At which biaxial strain in the (0001) plane does the mean nearest-neighbour distance of GaInAs2 (R3m) reach 2.5271 Å, within 0.0020 Å? This is determined by calculations with PBEsol in GPAW 26.7.0. No settings other than 0, +1.2, +2.4 and +3.6 % were considered in the calculations.

At 0 %, the first run yields 2.5061 Å. The next run used +2.4 %, which gave 2.5271 Å. This setting was chosen on the side indicated by physics, since stretching a crystal usually moves its atoms apart and the preceding value was too low. The deviation from the target is within the tolerance. The search was therefore closed.